At which biaxial strain in the (001) plane does the volume per atom of GaAlN2 (P-4m2) come to 10.839 Å³, within 0.020 Å³? Calculations with SCAN in GPAW 26.7.0 are used to answer this. No runs can be made at settings other than -2, -1, 0, +1 and +2 %.

A first run at 0 % yields 11.046 Å³. The next run uses -1 % and gives 10.947 Å³. It was chosen because the value so far is too high and stretching a crystal usually gives it more volume. A straight line through the last two runs reaches the target at about -2.1 %. The nearest available setting is -2 %, which gives 10.841 Å³. This meets the target within the tolerance. The search ends after three runs.